Determination of the share of In replaced by Al that yields a target lattice parameter a in InN (wurtzite)

This study seeks the share of In replaced by Al that brings the lattice parameter a of InN (wurtzite) to 3.351 Å, within 0.020 Å, by means of PBE calculations with VASP. The available runs are restricted to settings of 0, 33.3, 50, 83.3 and 100 %.

The first run, at 100 %, gives 3.129 Å. A result that is too low at the outermost setting leaves only one direction open. The subsequent run therefore used 50 %, for which the value was 3.350 Å. With this result inside the tolerance, the search is complete after two runs in total.